Adjusting pressure to reach a target density in NiAs (NiAs type)

The aim is to find the pressure at which the density of NiAs (NiAs type) reaches 8.16 g/cm³, within 0.02 g/cm³, using LDA calculations in SIESTA. The available settings are 0, 2, 4 and 8 GPa, and runs at settings in between are not possible.

The search begins at 0 GPa, which gives 8.10 g/cm³. At present the value is too low. Physics tells us that pressure raises the density, so 4 GPa comes next. Its result is 8.29 g/cm³. Following a linear estimate from the last two results, the target lies near 1.3 GPa, so the next run is at 2 GPa. It gives 8.19 g/cm³. No available setting gives a result within the tolerance. The target 8.16 g/cm³ falls between the results for 0 GPa and 2 GPa, two neighbours, and 2 GPa comes closest at 8.19 g/cm³. Interpolating in a straight line gives about 1.3 GPa.